### Finding the share of Al replaced by In at which AlP (zinc blende) reaches a set lattice parameter a

Using r2SCAN in VASP, runs at several settings of share of Al replaced by In are made until the lattice parameter a of AlP (zinc blende) lies within 0.020 Å of 5.906 Å. Results can be obtained for 0, 25, 50, 75 and 100 %, and for no other settings.

Run one is made at 50 % and gives 5.679 Å. Since the value is too low and a single run gives no direction, a second run follows at 0 %, with 5.472 Å.

The last step went the wrong way, so the next run is at 75 %, on the other side. It gives 5.791 Å. Right direction, too short a step: 100 % is tried next and gives 5.905 Å. Since this lies within the tolerance of the target value, no further runs are needed.